For AlN (wurtzite), the aim is an elastic constant C33 of 368.3 GPa, within 1.0 GPa, by adjusting the pressure. Each run is calculated with PBEsol in Quantum ESPRESSO 7.5. No settings other than 0, 2, 4 and 8 GPa were accessible to the calculations.

The search starts at 0 GPa, which gives 356.2 GPa.

The first run, at the extreme end of the available settings, gives a value below the target, so only the settings on one side remain. The next is 4 GPa, which gives 368.7 GPa.

The search thus ends after two runs, the target of 368.3 GPa being met within the tolerance.

By interpolation between the runs, the setting for exactly 368.3 GPa is about 3.87 GPa.